Finding the thickness of a film with (100) faces at which CoB (Pnma) reaches a chosen mean nearest-neighbour distance

For CoB (Pnma), the question is what thickness of a film with (100) faces gives a mean nearest-neighbour distance of 1.9359 Å, within 0.0020 Å. Runs at different settings were calculated in VASP 6.6.1 with PBE. Calculations can only be carried out at the following settings: 5.2, 7.7, 10.3 and 12.9 Å.

Starting at 5.2 Å, the calculated value is 1.9005 Å.

Since the first result was too low and it came from the setting at the very end of the range, the search had to move in the only direction left. This led to 10.3 Å, which gave 1.9351 Å. With this value inside the tolerance, the search is finished.